At which pressure does the mean nearest-neighbour distance of CaCN2 (R-3m) reach 1.503 Å, within 0.003 Å? We answer this with a series of PET-OMAD-S calculations in UPET. Because the runs could be performed only at 0, 5, 10 and 20 GPa, the search for the wanted value is restricted to these settings.

The search opens with a run at 0 GPa, which gives 1.536 Å. The value so far was too high. Because pressure usually brings the atoms closer together, the next run used 5 GPa, which gave 1.518 Å.

The straight line through the two latest points crosses the target at about 9.2 GPa, and the nearest available setting, 10 GPa, yields 1.504 Å. This lies within the tolerance, so the search ends here.